Using r2SCAN in the unnamed plane-wave code, calculate the maximum zone-centre phonon frequency without LO shift of 9 crystals of space group R3m that contain phosphorus one by one until one comes to 435 cm⁻¹ within 20 cm⁻¹.

Previously calculated volume per atom per candidate:

```
candidate	volume per atom (Å³)
In3BAs2P2	23.5
In5SbAsP3	28.1
Ga8As4P3N	20.2
Rb4CdAsP	41.9
B5SbAs3P	14.1
Al3B2AsP4	17.4
GaB4AsP4	13.6
Al4SbAs2P	23.8
Ga3In2As2P3	23.4
```

In earlier results for crystals of space group R3m that contain phosphorus, a lower maximum zone-centre phonon frequency without LO shift was mostly found together with a larger volume per atom. This steers the choice. For GaB4AsP4, taken first, the calculated maximum zone-centre phonon frequency without LO shift is 776 cm⁻¹. Since the last result is too high, tried In5SbAsP3 (a larger volume per atom, 28.1 Å³) and got 322 cm⁻¹. A straight line through the last two results puts the target at a volume per atom of about 24.5 Å³. Nearest of those left is Al4SbAs2P, at 23.8 Å³, and it gives 439 cm⁻¹. This is the crystal sought (target 435 cm⁻¹). Search stopped after three runs.